Search among crystals that contain molybdenum for a given longitudinal speed of sound

The task is to find which of 8 crystals that contain molybdenum has a longitudinal speed of sound of 6.4 km/s, within 0.1 km/s. The longitudinal speed of sound is calculated for one candidate at a time with PBEsol in Quantum ESPRESSO 7.5. For all candidates, the mean atomic mass is available in advance. The values are as follows.

\begin{tabular}{lr}
\hline
candidate & mean atomic mass (u) \\
\hline
WMoC2 (P-3m1) & 75.95 \\
PtMo (Pmma) & 145.52 \\
TiNbMo2 (Cmmm) & 83.17 \\
Al5Mo (P6\_322) & 38.48 \\
TiMo2 (CdI2 type) & 79.92 \\
MoSi2 (P6\_222) & 50.71 \\
WMoPb2O8 (I-4) & 68.52 \\
V2MoB6 (R-3m) & 29.19 \\
\hline
\end{tabular}

Earlier results for crystals that contain molybdenum show that those with a higher mean atomic mass mostly have a lower longitudinal speed of sound. This trend guides the choice of candidates here.

The first calculation, for V2MoB6, yielded 10.0 km/s. Too high. Following the rule of thumb, TiNbMo2 was chosen next for its higher mean atomic mass of 83.17 u, and it gave 5.9 km/s. A linear estimate from the last two results placed the target at a mean atomic mass of about 76.59 u. The nearest candidate left was WMoC2 (75.95 u), which gave 7.6 km/s. The straight line through the two latest results met the target at a mean atomic mass of about 81.05 u, and TiMo2, at 79.92 u, was the nearest candidate left. It gave 6.0 km/s. After four runs, no crystal meeting the condition has been found. The results and the search rule together place the mean atomic mass of the wanted crystal between 75.95 u and 79.92 u, a range that no remaining candidate occupies. Nearest to the target of 6.4 km/s was TiMo2, with 6.0 km/s.